## Choosing strain along [100] under uniaxial stress to set the transverse strain of HfCd2Cu4SnS8 (Amm2)

Using r2SCAN in VASP 6.6.1, I look for the strain along [100] under uniaxial stress at which HfCd2Cu4SnS8 (Amm2) reaches a transverse strain of -0.428 %, within 0.050 %. I can run calculations only at the following settings: -1.6, -0.8, +0.8 and +1.6 %.

Starting at -0.8 %, I get 0.282 %. Result so far: too high. It is known that a crystal that is stretched in one direction usually shrinks across it, which points to +0.8 %. That run gives -0.272 %. The linear estimate from the last two runs is about +1.25 %. I run the closest setting, +1.6 %, and get -0.545 %. I found no setting that works. The target of -0.428 % lies between the results for +0.8 % and +1.6 %, which are neighbours in the list, yet both miss the tolerance. Closest: +1.6 %, with -0.545 %. Linear interpolation puts the target near +1.26 %.